The question is at which pressure the lattice parameter b of Ga4GeO8 (C2/m) reaches 3.1031 Å, within 0.0020 Å. I answer it with BLYP calculations in SIESTA 5.4.2. Runs are available only at 0, 3, 6 and 12 GPa.

My first setting was 12 GPa, which gives 3.0551 Å.
It is known that pressure usually shortens the lattice parameters. The value I have is too low, so I stepped to 3 GPa on the appropriate side and obtained 3.0902 Å.
A linear estimate from the last two points puts the target near −0.3 GPa. I ran the closest setting, 0 GPa, and got 3.1029 Å.
This value is acceptable, and I stopped the search.

Below is a summary of each run mentioned so far, kept in the order they were made.

\begin{tabular}{lr}
\hline
pressure (GPa) & b (Å) \\
\hline
12 & 3.0551 \\
3 & 3.0902 \\
0 & 3.1029 \\
\hline
\end{tabular}